Which of 16 crystals that contain silicon has a Grüneisen parameter of 1.802, within 0.070? Candidates are calculated one at a time with PET-OMAD-S in UPET 0.3.1.

The table below collects the formation energy of each candidate, known from previous calculations.

```
candidate             formation energy (eV/atom)
ScPdSi (Pnma)                            −1.0683
SiSn (zinc blende)                        0.1398
Si4GeC3 (P-43m)                           0.1652
Mg8SiGe3 (Pm-3m)                         −0.2557
TiSi (Pnma)                              −0.8558
ZnCu2SiSe4 (I-42m)                       −0.3856
Ba3Al3Si2GeH3 (R3)                       −0.5000
RuSi (CsCl type)                         −0.7248
NbSiC2 (P-4m2)                            0.0654
SiC (wurtzite)                           −0.2676
NaInSi (P4/nmm)                           0.0518
CaAl2Si2 (P-3m1)                         −0.3028
WSiGe (I4mm)                             −0.2173
ZrSi2 (Cmcm)                             −0.7634
OsSi (CsCl type)                         −0.4074
Mg2Si (antifluorite)                     −0.1626
```

Previous data on crystals that contain silicon link a higher formation energy to a smaller Grüneisen parameter in most cases, and that steers which candidate comes next.

ZnCu2SiSe4 is calculated first and gives 0.861. With the value too low, ScPdSi comes next for its lower formation energy of −1.0683 eV/atom, and it gives 1.815. Found it. This crystal meets the tolerance after two runs.